Adjusting biaxial strain in the (100) plane to reach a target strain normal to the plane in ReMoO6 (Cmmm)

Target for this series: a strain normal to the plane of 0.51 % for ReMoO6 (Cmmm), within 0.05 %, by adjusting the biaxial strain in the (100) plane. Calculations are done with PBE in the unnamed plane-wave code. It should be recorded that runs were possible at -1.5, -0.75, +0.75 and +1.5 % and at no other settings.

The initial run at +0.75 % returned -0.24 %. Since the value so far is too low and a crystal that is stretched in a plane usually gets thinner across it, the search continued with -1.5 %. This run gave 0.52 %.

This result falls within the accepted tolerance around the target of 0.51 %. No further setting was tested. Exactly 0.51 % would correspond to approximately -1.470 %, by interpolation between the runs.